### Shear strain ε_xz as a control parameter for the energy above the undeformed crystal of Ti (hcp)

The shear strain ε_xz at which the energy above the undeformed crystal of Ti (hcp) reaches 1.7 meV/atom, within 0.2 meV/atom, was determined from PBEsol calculations performed with the unnamed code. Runs can be performed only at the settings +0.29, +0.57, +0.86, +1.14, +1.43, +1.71 and +2 %, and no intermediate values are accessible.

A value of 0.6 meV/atom resulted from the initial run at +0.86 %. The value obtained so far was too low. Since the energy rises as the crystal is deformed further, the search moved to +1.71 %, which gave 2.4 meV/atom. As the results at +0.86 % and +1.71 % enclose the target, the next calculation was carried out at +1.43 %, which gave 1.6 meV/atom. The deviation from the target of 1.7 meV/atom is smaller than the tolerance, and the search was stopped at this point.